# Finding the biaxial strain in the (010) plane that gives PdSe2O5 (C2/c) a wanted density

Question: what biaxial strain in the (010) plane gives PdSe2O5 (C2/c) a density of 5.148 g/cm³, within 0.010 g/cm³? Runs at several settings with rev-vdW-DF2 in VASP answer it. Possible runs are restricted to the settings -3, -2, -1 and 0 %.

Run 1 is at -1 %. It gives 5.009 g/cm³.

The value so far is too low. Since stretching a crystal usually lowers its density, the next setting should lie on the side that corrects this, so the next run uses -3 %. It gives 5.142 g/cm³. With this, the target 5.148 g/cm³ is met within the tolerance. The search is complete.